Tuning of the density of ZnCN2 (I-42d) by share of N replaced by P

Sought is the share of N replaced by P at which ZnCN2 (I-42d) has a density of 3.252 g/cm³, within 0.030 g/cm³. Calculations with PET-OMAD-S in UPET are used. Results can be obtained at 0, 12.5, 50 and 75 % and at no intermediate or additional settings.

The first run, at 75 %, gives 2.719 g/cm³. A result below the target was obtained at the very first setting, which lay at one end of the range. Only one direction was therefore left open, and 12.5 % was run next, giving 3.245 g/cm³. Since the target is reached within the tolerance, the search is complete.